This search concerns TaNbAsP (Imm2). We want the biaxial strain in the (100) plane at which its volume per atom is 16.079 Å³, within 0.030 Å³. All runs use PBEsol in VASP. You can run the calculation at -2.4, -1.6, -0.8 and 0 %, but at no other setting.

We start at -2.4 %. The result is 15.852 Å³. The value so far is too low. Since stretching a crystal usually gives it more volume, we move to -1.6 %. It gives 15.994 Å³.

A straight line through the last two points crosses the target near -1.12 %. The closest setting we can run is -0.8 %. It gives 16.138 Å³. The closest result is 16.138 Å³, from -0.8 %. It is still outside the tolerance. The target 16.079 Å³ lies between the results for the neighbours -1.6 % and -0.8 %. A straight line between these results crosses the target at about -1.13 %.